Search among crystals that contain caesium for a specified volume per atom

The aim is to identify which of 14 crystals that contain caesium has a volume per atom of 28.81 Å³, within 0.80 Å³. The volume per atom is calculated for one candidate at a time with SevenNet-0 in SevenNet 0.13.0. The candidates and their previously known mean atomic masses are as follows.

| candidate | structure | mean atomic mass (u) |
|---|---|---|
| CsAgF3 | I4/mcm | 59.6 |
| Cs2CaV4O12 | P4/mmm | 36.9 |
| CsLaAl2Ge2 | Pmm2 | 78.5 |
| Cs2Sr2BrCl5 | I4/mmm | 69.8 |
| Cs3Mg3Br5Cl4 | P-1 | 67.5 |
| Cs3Mg3BrCl8 | Cm | 55.7 |
| CsTlI3 | cubic perovskite | 143.6 |
| CsAgF2 | R-3m | 69.7 |
| CsTmS2 | R-3m | 91.5 |
| Cs2GeF6 | Fm-3m | 50.3 |
| Cs2LiLaBr6 | Fm-3m | 89.1 |
| CsCuF2 | R-3m | 58.6 |
| Cs2SnPbF6 | P4/mmm | 70.6 |
| Cs2SrV4O12 | P4/mmm | 39.4 |

Among crystals that contain caesium, a higher mean atomic mass has mostly been found together with a larger volume per atom in earlier results, and the search is guided accordingly.

1. Starting with Cs2Sr2BrCl5, a value of 38.51 Å³ was obtained.
2. To bring the value down, the search moved to a lower mean atomic mass: Cs2SrV4O12, with 39.4 u, gave 19.57 Å³.
3. Joining the last two results by a straight line, the target corresponds to a mean atomic mass of approximately 54.2 u. The calculation for Cs3Mg3BrCl8, the nearest remaining candidate at 55.7 u, gave 29.32 Å³.

The result lies within the tolerance, and the crystal is taken as the one that was looked for.